The study seeks the pressure at which AlIn2SbAs2 (P3m1) has a minimum optical phonon frequency of 25.4 cm⁻¹, within 0.5 cm⁻¹. We run PBEsol in VASP 6.6.1 to find it. Runs are available at 0, 2, 4 and 6 GPa and at no other setting.

A first calculation at 6 GPa gives 19.3 cm⁻¹.

The opening run at the edge of the range returns a value below the target. That leaves settings on one side only, and 2 GPa comes next, with a result of 28.0 cm⁻¹.

Drawing a straight line through the last two results places the target near 3.2 GPa. We take 4 GPa, the nearest setting we can use, and obtain 25.3 cm⁻¹.

This falls inside the tolerance, and no further run is needed.